This section looks at the volume per atom of K3TeH (Pm-3m). We look for the share of K replaced by Cs where it equals 33.2 Å³, within 0.5 Å³. All runs use PBEsol in Quantum ESPRESSO. Only the following settings are possible for the runs: 0, 33.3, 66.7, 83.3 and 100 %.

The first run is at 83.3 %. It gives 37.2 Å³. The value is too high. With only one run, we do not know which direction helps. We try 100 % next and get 38.5 Å³. The last two runs give a linear estimate of about 32 %. The nearest available setting is 33.3 %. It gives 33.2 Å³. So the target of 33.2 Å³ is met within the tolerance. It took three runs.